I now ask what thickness of a film with (110) faces brings the minimum direct gap of CsI (CsCl type) to 3.55 eV, allowing a tolerance of 0.01 eV. To find out, I carried out a series of PBE calculations in GPAW. I did not relax the structures with the method used for the properties but beforehand, with PBEsol. Calculations are available only at the following settings: 9.6, 12.7, 15.9 and 19.1 Å.

I started the search at 15.9 Å, where the value comes out as 3.52 eV.
The value is below the target, and a single run does not show which way to go. A second calculation at 19.1 Å gives 3.55 eV.
This meets the target of 3.55 eV within the tolerance, which concludes the search.